For AlAs (zinc blende), the strain along [110] under uniaxial stress is varied until the minimum direct gap equals 1.744 eV within 0.020 eV. Each run is a PBEsol+D3 calculation in PySCF 2.15.1. Structural relaxation was done separately, with PBEsol, prior to these calculations. Calculations can be carried out for -3.6, -2.4, -1.2 and 0 % only, and at no other setting.

A first calculation at 0 % returns 1.881 eV. Result of the first run, made at an extreme setting: too high. This leaves settings on one side only. -2.4 % is run next and gives 1.788 eV.

A straight line through the last two runs reaches the target at about -3.5 %. The nearest available setting is -3.6 %, which gives 1.711 eV. The results for the adjacent settings -3.6 % and -2.4 % enclose 1.744 eV, yet each lies outside the tolerance. The closest result belongs to -3.6 % and amounts to 1.711 eV. Joining the two results by a straight line gives an estimate of about -3.1 % for the target.